Density of crystals of space group I4/mcm that contain oxygen: screening for a target value

One candidate at a time, MACE-MPA-0 calculations in MACE are used to find which of 15 crystals of space group I4/mcm that contain oxygen reaches a density of 6.19 g/cm³, to within 0.10 g/cm³.

Already available for all candidates is the mean atomic mass:

```
candidate   mean atomic mass (u)
SrHfO3                     62.82
MgZrO3                     32.71
LuYO3                      62.37
SrSbNO2                    51.08
Ba3GaO5                    62.41
CaTiO3                     27.19
ScAlO3                     23.99
CaPbO3                     59.05
BaCu2B2O6                  34.73
SrCu2B2O6                  30.21
CdTiO3                     41.65
SrAl2Cu2O6                 33.15
Ca3TiO5                    27.57
SrTaNO2                    62.91
ZrZnO3                     40.92
```

In earlier results for crystals of space group I4/mcm that contain oxygen, the density is mostly higher where the mean atomic mass is higher. This was taken as a guide for the search among crystals of space group I4/mcm that contain oxygen.

BaCu2B2O6 is calculated first: 3.89 g/cm³. This is too low, so a crystal with a higher mean atomic mass is taken next: CaPbO3, with 59.05 u. It gives 6.77 g/cm³. A straight line through the last two results puts the target at a mean atomic mass of about 54.15 u. Of those left, SrSbNO2 comes nearest (51.08 u) and gives 6.20 g/cm³. The crystal sought is therefore this one. No further candidates were examined.